Search over strain along [001] under uniaxial stress for a target mean nearest-neighbour distance of FeCoNi2 (Pmm2)

At which strain along [001] under uniaxial stress does the mean nearest-neighbour distance of FeCoNi2 (Pmm2) reach 2.4764 Å, within 0.0009 Å? Calculations with MEAM in LAMMPS answer this. Runs are possible only at -1, -0.5, 0, +0.5 and +1 %.

A first calculation at 0 % yields 2.4869 Å.

So far the value is too high. It is known that stretching a crystal usually moves its atoms apart. This points to -1 % as the next setting. The result is 2.4758 Å.

This lies within the tolerance. The search ends after two runs.

An exact value of 2.4764 Å would lie at about -0.946 %, by interpolation between the runs.